**Crystals with the rock-salt structure: selection by density**

Which of 11 crystals with the rock-salt structure has a density of 2.137 g/cm³ within 0.300 g/cm³? Candidates calculated in turn with r2SCAN+D4 using VASP. Known mean atomic mass for all candidates:

| candidate | mean atomic mass (u) |
|---|---|
| BaO | 77 |
| AlAs | 51 |
| RbCl | 60 |
| LuSe | 127 |
| LuTe | 151 |
| LiH | 4 |
| LaBi | 174 |
| LaSb | 130 |
| LiCl | 21 |
| CdTe | 120 |
| LuS | 104 |

Previous results for crystals with the rock-salt structure: higher mean atomic mass, mostly higher density. Used to order the candidates.

Start with LaSb: 6.192 g/cm³. Too high, so the search moves to a lower mean atomic mass. AlAs, with 51 u, gives 4.714 g/cm³. Above target, so lower mean atomic mass next: LiH, mean atomic mass 4 u, gives 0.831 g/cm³. From the last two results, linearly, target at mean atomic mass ≈ 20 u. LiCl comes closest with 21 u and gives 2.142 g/cm³. That meets the target of 2.137 g/cm³, so this crystal is the one looked for. Stopped after four runs.